Finding the share of In replaced by Sn that gives In2SbAs (P-4m2) a chosen lattice parameter a

This entry seeks the share of In replaced by Sn at which In2SbAs (P-4m2) has a lattice parameter a of 4.4407 Å. A deviation of 0.0050 Å is accepted. The runs use LDA in VASP 6.6.1. Runs are available only at the following settings: 0, 6.25, 12.5 and 25 %.

The first run, at 12.5 %, gives 4.4628 Å. This is too high. One run does not show which way to go. A second run at 0 % gives 4.4285 Å.

A linear estimate from the last two runs puts the target near 4.4 %. The run is made at 6.25 %, the closest setting. The result is 4.4513 Å. The results for 0 % and 6.25 % straddle 4.4407 Å. The two settings are neighbours, so no setting lies between them. Neither result is close enough. The closest setting is 6.25 %, with a value of 4.4513 Å. The target would be reached at about 3.3 % on a straight line.